**Solving for biaxial strain in the (10-10) plane at a prescribed minimum direct gap of Si3N4 (P6_3/m)**

We seek the biaxial strain in the (10-10) plane that brings the minimum direct gap of Si3N4 (P6_3/m) to 4.408 eV, within 0.010 eV, using PBE+D3 calculations in VASP. Before these calculations, the structures had been relaxed with PBEsol. Runs can be made only at -0.5, 0, +0.5 and +1 %.

Run 1 (0 %): 4.477 eV. The value is too high. One run does not give the direction, so a second run follows at −0.5 %: 4.546 eV. The linear estimate is about +0.50 %, and the nearest setting available is +0.5 %. It gives 4.407 eV. That meets the target of 4.408 eV within the tolerance, so no further run is needed.